For BiPO4 (Cmcm), the aim was to find the pressure at which the mean nearest-neighbour distance reaches 1.676 Å, to within 0.001 Å. The calculations were made with PBEsol in VASP 6.6.1. Only the settings 0, 3, 6 and 12 GPa can be run, and no values in between.

I began at 0 GPa, which gave 1.690 Å. It is known that pressure usually brings the atoms closer together. As the value was too high, the next run used 3 GPa, and the result was 1.683 Å. A linear estimate based on the last two runs gives about 6.0 GPa, so I took the nearest available setting, 6 GPa. It gave 1.676 Å. With this result the target is met within the tolerance, after three runs.